Share of Al replaced by B needed to reach a target mean nearest-neighbour distance in GaAl3As4 (P-43m)

At which share of Al replaced by B does the mean nearest-neighbour distance of GaAl3As4 (P-43m) reach 2.1993 Å, within 0.0200 Å? This is answered here by calculations with PBEsol in VASP. Calculations are available only at the following settings: 0, 33.3, 66.7 and 100 %.

Run one is made at 100 %. It gives 2.1496 Å. Run one used an extreme setting and fell short of the target. With only one direction left to try, 66.7 % came next and gave 2.2122 Å. This is close enough to 2.1993 Å to stop, after two runs in total. If one interpolates between the calculated points, 2.1993 Å itself would be reached near 73.6 %.